**Search over biaxial strain in the (001) plane for a set strain normal to the plane of Ti4Si3Ge (P2/m)**

At what biaxial strain in the (001) plane does the strain normal to the plane of Ti4Si3Ge (P2/m) reach -1.0 %, within 0.1 %? To be settled by PBE calculations in GPAW 26.7.0. The available settings are -1, -0.5, +0.5 and +1 %. No runs are possible between or beyond them.

The first calculation, at -0.5 %, comes out at 0.5 %. +0.5 % next, because the value is too high and a crystal that is stretched in a plane usually gets thinner across it. Result: -0.5 %. From a linear estimate the target lies at about +1.00 %. The run at +1 %, as near as is available, gives -0.9 %. That meets the target of -1.0 % within tolerance. No further runs needed.